The question here is what biaxial strain in the (0001) plane brings the effective hole mass of Ga8Se7S (P3m1) to 0.32 mₑ, to within 0.01 mₑ. Calculations with PBE+D3(BJ) in GPAW 26.7.0 answer it. The settings we could run are -3.6, -2.4, -1.2 and 0 %. Nothing in between was computed.

The first calculation, at 0 %, gives 0.23 mₑ. First run: an extreme setting, and the value is too low. There is nothing further out in that direction, so the search moves the other way. -2.4 % gives 0.30 mₑ. A linear estimate gives about -3.1 %. The closest available setting is -3.6 %, with 0.32 mₑ. That meets the target of 0.32 mₑ within the tolerance. The search is finished.

Below is the full list of runs, in the order I made them.

```
strain (%)  hole mass (mₑ)
0                     0.23
-2.4                  0.30
-3.6                  0.32
```